Matching a wanted electron affinity among films that contain antimony

Among 9 films that contain antimony, one is sought whose electron affinity is 4.36 eV, within 0.03 eV. Each candidate is calculated in turn, using HSE06+D3(BJ) in VASP. The crystal structures had been relaxed with r2SCAN before these calculations.

The table below lists the band gap of each candidate. These values come from earlier calculations.

```
candidate          crystal structure    film  band gap (eV)
Al2InSb2As(010)                   Cm   6.6 Å           0.82
AlIn2SbAs2(100)                 Imm2   6.5 Å           0.90
In3Sb2As(100)                  I-4m2   9.0 Å           1.21
Ga2InSbAs2(11-20)               P3m1   4.3 Å           2.07
GaIn2SbAs2(010)                 Imm2   6.4 Å           0.78
In2SbP(11-20)                   P3m1   8.9 Å           1.65
Ga3Sb2As(010)                   Imm2  19.0 Å           0.98
GaIn2Sb2As(010)                 Imm2  19.9 Å           0.51
Ga4Sb3As(010)                     Cm   8.5 Å           1.30
```

Earlier work on films that contain antimony gives a rule. A larger band gap mostly means a smaller electron affinity. The search follows this rule. Al2InSb2As(010) is the first candidate. Its electron affinity is 4.52 eV. This is too high. So the next candidate should have a larger band gap. It is Ga3Sb2As(010), with a band gap of 0.98 eV. It gives 3.94 eV. On a straight line through the last two points, the target lies at a band gap of about 0.86 eV. AlIn2SbAs2(100), with 0.90 eV, is nearest among those left. Its result is 4.37 eV. So this crystal meets the target of 4.36 eV. The search stops.